**The lattice parameter c of AlGaO3 (R3c) as a function of share of Ga replaced by In**

The aim is to find the share of Ga replaced by In that brings the lattice parameter c of AlGaO3 (R3c) to 13.556 Å, to within 0.003 Å. Calculations use MACE-MPA-0 in MACE 0.3.16. Only the settings 0, 25, 50, 75 and 100 % are available for runs.

At 0 %, the first result is 13.303 Å. Because the first run already sat at one end of the range and came out too low, the search can only move to one side. With 25 %, the result is 13.417 Å. The linear estimate from the last two runs is about 55 %. At 50 %, the nearest setting available, the result is 13.500 Å. Linearly, the last two runs point to about 67 %. Running at 75 %, the nearest available, yields 13.549 Å. The direction was right, so we push on to 100 %, which gives 13.557 Å. This lies within the tolerance of the target, so the search ends after five runs. Exactly 13.556 Å should lie near 96.9 %, by interpolation between the runs.

For reference, all runs appear in the following table in order of execution.

```
share replaced (%)   c (Å)
0                   13.303
25                  13.417
50                  13.500
75                  13.549
100                 13.557
```